The aim is to find which of 14 films that contain indium has a surface energy of 0.59 J/m² to within 0.07 J/m². Candidates are taken one at a time and calculated with PBEsol in the unnamed plane-wave code. We start from results that are already available. Earlier calculations give the following values of mean nearest-neighbour distance for the candidates.

```
candidate,crystal structure,film,mean nearest-neighbour distance (Å)
InTlS2(100),I4/mcm,3.9 Å,2.659
Y2GaInN4(11-20),R-3m,5.0 Å,2.120
Ga2InP3(10-10),P6_3mc,6.8 Å,2.354
Ga2InAsP2(010),Imm2,6.0 Å,2.401
In6PN5(10-10),P31m,16.4 Å,2.162
InCuSe2(11-20),R3m,8.2 Å,2.416
Sc4InN5(100),C2/m,18.4 Å,2.142
ScInS2(11-20),P6_3/mmc,7.3 Å,2.565
Al3InSb3As(11-20),R3m,4.3 Å,2.659
ScInCu2O4(11-20),P-3m1,4.9 Å,1.869
AlGaInP3(010),Imm2,5.9 Å,2.389
In2BAs3(100),Imm2,7.8 Å,2.247
In5As4P(100),I-4,19.1 Å,2.598
GaInTe2(11-20),R-3m,4.2 Å,2.789
```

In films that contain indium, as earlier results show, the surface energy mostly decreases as the mean nearest-neighbour distance becomes larger. This served as our guide in the search.

We start with InCuSe2(11-20), which gives 0.35 J/m². The last result falls short, so we go to Ga2InP3(10-10), where the mean nearest-neighbour distance is smaller (2.354 Å). The calculation gives 0.64 J/m². This crystal is the one the search was after. Finding it took two runs in total.